I want to find the thickness of a hydrogen-capped film with (111) faces at which Ge (diamond) has an ionisation energy of 4.41 eV, within 0.01 eV. For this, I run PBE calculations in SIESTA. The crystal structures were relaxed beforehand with PBEsol. My calculations are restricted to the settings 9.9, 13.1, 16.4 and 19.7 Å, so I cannot evaluate any value in between.

I start at 19.7 Å. The result is 4.26 eV. 13.1 Å is my second choice: the first run sat at one end of the available settings and returned a value that was too low, so the remaining options all lie on one side. The run with 13.1 Å gives 4.33 eV. The direction was right, but the step too short. At 9.9 Å, further on, the result is 4.41 eV. This meets the target of 4.41 eV: at 9.9 Å, the value is 4.41 eV. The search took three runs.